**Volume per atom of ZrCdSeC (P3m1) as a function of strain along [0001] under uniaxial stress**

At which strain along [0001] under uniaxial stress does the volume per atom of ZrCdSeC (P3m1) reach 22.820 Å³, within 0.030 Å³? Calculations with PBE in GPAW 26.7.0 are used to find out. The available settings are limited to -2, -1, 0, +1 and +2 %.

At -1 %, the first result is 22.942 Å³.

The value so far is too high. Since stretching a crystal usually gives it more volume, the next run uses -2 %, which gives 22.804 Å³. At -2 % the result is 22.804 Å³, which meets the target of 22.820 Å³. That took two runs.